A crystal with the target formation energy among crystals of three elements

Among 9 crystals of three elements, I searched for one with a formation energy of -0.494 eV/atom, to within 0.020 eV/atom, calculating candidates one by one with LDA in VASP.

For reference, here is the mean nearest-neighbour distance of every candidate from earlier calculations.

```
candidate  structure  mean nearest-neighbour distance (Å)
LaLu3B         Pm-3m                               2.6739
SiSnSb2          R3m                               2.6450
Zn2AsBr          R3m                               2.4016
AgInTe2        I-42d                               2.7315
Si14GePb       P-42m                               2.3676
TaV4C5        I4/mmm                               2.0329
TaNiGe        P6_3mc                               2.4444
B6PN5          P-62m                               1.4871
NbVC2         P4/mmm                               2.1371
```

I rely on a trend seen in earlier results for crystals of three elements: those with a larger mean nearest-neighbour distance mostly have a higher formation energy. My first calculation is for SiSnSb2. The result is 0.269 eV/atom. To bring the value down I go to a smaller mean nearest-neighbour distance: TaV4C5 at 2.0329 Å gives -0.495 eV/atom. So this is the one, found after two runs.